Selection of a crystal by effective hole mass from crystals of space group I-4m2

An effective hole mass of 1.41 mₑ, to within 0.05 mₑ, is the aim of a search among 8 crystals of space group I-4m2. Candidates are calculated one at a time with PBE in VASP.

Values of the band gap, obtained in earlier calculations, are given for each candidate in the following table.

```
candidate  band gap (eV)
ZrTiSi2O8           2.47
Sc2InBN4            0.68
Zn4CdSe5            0.93
Li2TiPbO4           0.37
Zn4CdTe5            0.91
TaSi2BiO8           1.73
Zn4CdS5             1.69
Sc2AlInN4           1.47
```

For crystals of space group I-4m2, a larger band gap has mostly been found together with a larger effective hole mass. The next candidate is chosen on this basis. As the first candidate, Zn4CdTe5 is calculated, and its effective hole mass comes out as 0.17 mₑ. The value lies below the target. The next candidate, TaSi2BiO8, has a larger band gap (1.73 eV) and yields 0.59 mₑ. As the value is too low, ZrTiSi2O8 is calculated next, its band gap being larger at 2.47 eV. The result is 2.27 mₑ. The search was stopped after three runs. A band gap between 1.73 eV and 2.47 eV is indicated for the wanted crystal, but none of the remaining candidates lies in that interval. The nearest value, 0.59 mₑ, was found for TaSi2BiO8.